**Searching films with (100) faces for a target ionisation energy**

Our task is to find, among 13 films with (100) faces, a crystal with an ionisation energy of 7.22 eV, within 0.10 eV. Each candidate gets its own PBEsol calculation in the unnamed plane-wave code.

From earlier calculations we already have the band gap of each candidate, and we put them in a table.

```
candidate,crystal structure,film,band gap (eV)
GeSn2C(100),Pmn2_1,7.8 Å,0.3
Ca2SnO4(100),Pbam,11.5 Å,1.8
Sr2MgSb2(100),Cmc2_1,7.1 Å,0.3
Zn5Te2S3(100),C2,4.5 Å,2.1
Sr2MgB2S6(100),C2/m,9.7 Å,1.6
BaAgSeF(100),P4/nmm,6.5 Å,1.1
Ag3PSe4(100),Pmn2_1,3.9 Å,1.2
LiGeBO4(100),I-4,6.8 Å,2.5
InAgSe2(100),P4/nmm,7.9 Å,0.2
LuCrO3(100),Pnma,11.0 Å,0.4
MgCdHg3S5(100),Imm2,6.2 Å,0.9
ZrO2(100),Pca2_1,13.1 Å,3.6
Sr2ZnAsP(100),Cmc2_1,8.4 Å,0.6
```

If we look at earlier results for films with (100) faces, a larger band gap mostly comes with a higher ionisation energy. We choose the next candidate with that in mind.

Our first calculation, for LiGeBO4(100), gives an ionisation energy of 5.80 eV. That is too low, so we pick a crystal with a larger band gap: ZrO2(100), at 3.6 eV, which gives 7.29 eV. Here we find it: this is the crystal we are after.